## The refractive index of crystals that contain carbon and a search for a target value

This search covers 12 crystals that contain carbon. The target refractive index is 1.80, with a tolerance of 0.04. One candidate at a time is calculated with r2SCAN, using the unnamed plane-wave code. The following table lists the band gap of the candidates. Each value is taken from earlier calculations.

```
candidate	structure	band gap (eV)
KCdCO3F	P-6m2	2.7
CaMg3C8	Immm	2.4
Si3SnC4	P-43m	2.0
Si4SnC5	I-4	2.0
MgBeC4	Cmmm	2.4
CdCO3	R-3c	3.5
CaCO3	R-3c	5.8
Zn2CdC3N6	C2/m	2.6
MgCN2	R-3m	4.3
CuAg2SeC3S2N3	Cm	2.3
MgC2	P4_2/mnm	2.9
Al4SeC2S	I-4	1.9
```

Among crystals that contain carbon, a larger band gap mostly goes with a lower refractive index. Earlier results show this. We use it to choose the next candidate.

The first candidate is Si3SnC4. Its refractive index comes out at 2.71.

This result is too high. A crystal with a larger band gap is tried next. That is CaCO3, with a band gap of 5.8 eV. It gives 1.62.

Since the result is too low, the next candidate has a smaller band gap. It is MgCN2, whose band gap is 4.3 eV. The calculation gives 1.79.

The value for MgCN2 is 1.79. This meets the target of 1.80.